**Selecting from films that contain indium by ionisation energy**

The aim is to find, among 11 films that contain indium, a crystal whose ionisation energy is 4.9 eV to within 0.1 eV. The ionisation energy was computed with r2SCAN in the unnamed code, one candidate at a time. The crystal structures used here had been relaxed beforehand with PBE. For each candidate, the band gap is already known from earlier calculations, as listed below.

| candidate | crystal structure | film | band gap (eV) |
|---|---|---|---|
| Al2Ga2InSb5(11-20) | R3m | 6.7 Å | 0.34 |
| Ga2InAs3(010) | Imm2 | 18.7 Å | 0.78 |
| AlGaInBSb4(010) | Cm | 4.3 Å | 1.31 |
| GaInN2(11-20) | R3m | 8.5 Å | 0.83 |
| ScInN2(11-20) | R-3m | 6.5 Å | 0.25 |
| Al5InN6(10-10) | P31m | 14.4 Å | 2.91 |
| GaIn3N4(010) | Cm | 8.7 Å | 0.73 |
| Ga2InSbAs2(11-20) | P3m1 | 4.3 Å | 1.57 |
| GaIn2As2N(100) | Imm2 | 5.9 Å | 0.91 |
| InAs(110) | zinc blende | 6.5 Å | 0.78 |
| GaIn3As4(11-20) | R3m | 10.8 Å | 0.93 |

For films that contain indium, earlier results indicate that the ionisation energy is mostly higher where the band gap is larger. The choice of candidates follows this trend.

For the first candidate, AlGaInBSb4(010), the calculation yields an ionisation energy of 5.3 eV.

The value lies above the target. A crystal with a smaller band gap is therefore next: GaIn3N4(010), whose band gap is 0.73 eV. It gives 5.6 eV.

For GaIn3N4(010), the value moved away from the target instead of toward it. Clearly the band gap is not the only factor, but the search goes on. Since the result is too high, we moved to a smaller band gap and calculated ScInN2(11-20) (0.25 eV), obtaining 4.4 eV.

From the last two results, a straight line suggests a band gap of about 0.45 eV. The nearest candidate still available is Al2Ga2InSb5(11-20), with 0.34 eV, and its result is 4.9 eV.

The search is complete: this is the crystal being looked for.